Finding the biaxial strain in the (001) plane at which AlRu (CsCl type) reaches a target strain normal to the plane

At which biaxial strain in the (001) plane does the strain normal to the plane of AlRu (CsCl type) reach -1.95 %, within 0.20 %? We answer this with PBEsol calculations in VASP. We can only run the calculation at -2.4, -1.2, +1.2 and +2.4 %. No other settings are available.

Our first calculation is at +1.2 %. It yields -1.08 %.

So far the result is too high. Because a crystal that is stretched in a plane usually gets thinner across it, the next setting is +2.4 %. It gives -2.08 %. It is within the tolerance. So two runs were enough to reach the target.